### Finding the biaxial strain in the (111) plane at which InSb (zinc blende) has the desired volume per atom

The task is to find the biaxial strain in the (111) plane that gives InSb (zinc blende) a volume per atom of 35.5 Å³ within 0.1 Å³. Each run is a PET-OMat-S calculation in UPET. Runs are restricted to the following settings: -2, -1, 0, +1 and +2 %.

A first calculation at +2 % returns 37.5 Å³. So far the value is too high. The next setting follows from the fact that stretching a crystal usually gives it more volume, which points to +1 %. Its result is 37.0 Å³. Drawing a straight line through the last two results gives roughly −2.0 %. The next run is at −2 %, the nearest available setting, and gives 35.5 Å³. This is close enough to 35.5 Å³, and the search ends after three runs.